**Finding the share of Y replaced by Al that gives YF3 (ReO3 type) a set effective electron mass**

We want the share of Y replaced by Al at which the effective electron mass of YF3 (ReO3 type) reaches 0.591 mₑ, within 0.005 mₑ. r2SCAN calculations in VASP answer this. Only a fixed set of settings is available: 0, 25, 50, 75 and 100 %.

We start at 0 %. The result is 0.661 mₑ. The first run used a setting at one end of the range and gave a value that is too high. Only settings on one side remain. The next run therefore uses 50 %, which gives 0.608 mₑ. A straight line through the last two runs reaches the target at about 66 %. The nearest available setting is 75 %. It gives 0.589 mₑ. This is close enough. We end the search here.